We want to find the strain along [0001] under uniaxial stress at which WO3 (P6/mmm) has a mean nearest-neighbour distance of 1.913 Å, within 0.001 Å. To find it, we use calculations with PBEsol, carried out in SIESTA. Calculations are available only at the following settings: -1.6, -0.8, 0, +0.8 and +1.6 %.

The first run, at 0 %, gives 1.906 Å. The value so far is too low. Since stretching a crystal usually moves its atoms apart, the next setting should lie on the side this indicates, so we try +0.8 %. It gives 1.909 Å. Taking the last two runs and joining them with a straight line, we expect the target at roughly +1.87 %. The closest available setting, +1.6 %, gives 1.913 Å. The result lies within the tolerance, so no further runs are needed.